# Searching crystals of three elements for a given minimum optical phonon frequency

Calculations with PBEsol, run in the unnamed plane-wave code, are made one candidate at a time to find which of 9 crystals of three elements reaches a minimum optical phonon frequency of 30.72 cm⁻¹, within 6.00 cm⁻¹. The table lists the volume per atom of each candidate, taken from earlier calculations.

| candidate | structure | volume per atom (Å³) |
|---|---|---|
| LaGa3Rh | I4mm | 19.3 |
| TaNbC2 | P4/mmm | 11.0 |
| BaMgSi3 | I-4m2 | 21.6 |
| V6CN2 | P-31m | 10.3 |
| Be5CdTe6 | P31m | 23.7 |
| YTlTe2 | I4/mcm | 32.3 |
| TaCuRu2 | Heusler | 14.0 |
| Zn2TeSe | P3m1 | 25.1 |
| PtSbAs | P2_13 | 20.1 |

Earlier results for crystals of three elements show that those with a larger volume per atom mostly have a lower minimum optical phonon frequency. This guides the choice of candidates.

We start with Zn2TeSe, which gives 43.96 cm⁻¹. To bring the value down, the search moves to a larger volume per atom. With 32.3 Å³, YTlTe2 is chosen, and it gives 28.22 cm⁻¹. With this result, the search has found its crystal after two runs.